### ZrB2 (P6/mmm): finding the biaxial strain in the (0001) plane that gives the wanted maximum zone-centre phonon frequency without LO shift

Here the goal is a maximum zone-centre phonon frequency without LO shift of 792 cm⁻¹ for ZrB2 (P6/mmm), within 6 cm⁻¹, and the setting to vary is biaxial strain in the (0001) plane. All runs use PET-MAD-S 1.6 in UPET. Runs were only possible at -3.6, -2.4, -1.2 and 0 %, so the answer is limited to those points.

A first run at 0 % yields 676 cm⁻¹. With the first run at the end of the range already too low, the search could only move one way. Running -2.4 % gave 748 cm⁻¹. Drawing a straight line through the last two points puts the target near -3.9 %. At -3.6 %, the closest setting available, the result is 796 cm⁻¹. With that, the target is met within tolerance and no further runs are needed.